The objective is a mean nearest-neighbour distance of 2.369 Å for VSnS4 (Cmmm), to within 0.001 Å, by adjusting the pressure. Each run is an AM05 calculation in SIESTA. Only the following settings can be evaluated: 0, 0.5, 1, 1.5 and 2 GPa.

A first calculation at 0.5 GPa yields 2.383 Å. The value so far is too high. Since pressure usually brings the atoms closer together, the next run uses 1 GPa, which gives 2.378 Å.

The linear estimate based on the last two runs is approximately 1.90 GPa. The closest setting that can be used is 2 GPa, and it yields 2.370 Å. This meets the tolerance, and the search is complete after three runs.

The runs described above are listed below in the order in which they were made.

```
pressure (GPa)  mean nearest-neighbour distance (Å)
0.5                                           2.383
1                                             2.378
2                                             2.370
```